From a set of 9 crystals of two elements, a crystal with a density of 7.13 g/cm³, within 0.40 g/cm³, is to be found by successive PBEsol calculations with SIESTA 5.4.2. For every candidate, the mean atomic mass is already available and is listed below.

| candidate | structure | mean atomic mass (u) |
|---|---|---|
| Fe5Pt3 | Im-3m | 108.1 |
| RuSn2 | I4/mcm | 112.8 |
| NiB | Pnma | 34.8 |
| Mg5Zn3 | Amm2 | 39.7 |
| LiI | Cmcm | 66.9 |
| CaAu3 | I4/mmm | 157.7 |
| Sn3P4 | P6_3/m | 68.6 |
| Rh2O3 | R-3c | 50.8 |
| Si2C | P3m1 | 22.7 |

For crystals of two elements, it is known from earlier results that the density is mostly higher where the mean atomic mass is higher. This relation is applied when candidates are chosen.

1. For Fe5Pt3, chosen as the starting candidate, the density is found to be 13.53 g/cm³.
2. As the result is too high, NiB is calculated next, its mean atomic mass of 34.8 u being lower. It yields 7.29 g/cm³.

This crystal is therefore the one sought, and the search was ended after two runs.